# The strain along [11-20] under uniaxial stress that gives NbW2Mo3C6 (P3m1) a chosen mean nearest-neighbour distance

The task is to find a strain along [11-20] under uniaxial stress for NbW2Mo3C6 (P3m1). At that strain along [11-20] under uniaxial stress, the mean nearest-neighbour distance should be 2.1842 Å, within 0.0005 Å. Calculations with MACE-MPA-0 in MACE 0.3.16 answer this. The settings at which a calculation may be performed are restricted to 0, +1.5, +3 and +4.5 %.

The first result is 2.1885 Å. It comes from the run at 0 %.

An end setting was tried first, and the value was too high. The remaining settings all lie on one side of it. Next comes +1.5 %, which gives 2.1853 Å.

The value moved toward the target. It did not reach it. A run at +3 %, further in the same direction, gives 2.1826 Å.

The search ends without a match. +1.5 % and +3 % are neighbouring settings. Their results bracket 2.1842 Å. Both miss the tolerance. +1.5 % comes closest, with 2.1853 Å. Linear interpolation puts the target at about +2.1 %.